**Searching crystals that contain arsenic for a chosen transverse speed of sound**

Which of 14 crystals that contain arsenic has a transverse speed of sound of 2.569 km/s, within 0.060 km/s? We calculate the transverse speed of sound for one candidate at a time with LDA in CP2K 2026.2. As a guide, here is the known mean atomic mass of every candidate.

```
candidate   structure  mean atomic mass (u)
Al3SbAsP         P3m1                  51.4
GaIn3SbAs3       Amm2                  95.1
Al3AsP2          Imm2                  36.3
Ga3AsP2          P3m1                  57.7
CdGeAs2         I-42d                  83.7
AlBAs2            R3m                  46.9
Al2InSbAs2       P3m1                  73.4
Al2GaAs2P       I-4m2                  50.8
Ga3SbAs2        I-4m2                  80.1
AlGa2As3        I-4m2                  65.2
AlIn4AsP4        Imm2                  68.5
Al2GaSb2As         Cm                  73.7
Al2GaBiAs2       P3m1                  80.4
CdSnAs2          R-3m                  95.2
```

Among crystals that contain arsenic, those with a higher mean atomic mass mostly have a lower transverse speed of sound, according to earlier results. The search follows this.

Starting with AlGa2As3, we obtain 3.035 km/s.

We need to come down, so we choose Ga3SbAs2, whose mean atomic mass is higher, at 80.1 u. This gives 2.694 km/s.

A straight line through the last two results puts the target at a mean atomic mass of about 85.6 u. The closest remaining candidate is CdGeAs2, at 83.7 u. It gives 2.345 km/s.

A linear estimate from the last two points gives a mean atomic mass of about 81.4 u. Of those left, Al2GaBiAs2 comes nearest, with 80.4 u. It gives 2.545 km/s.

This is the crystal we looked for.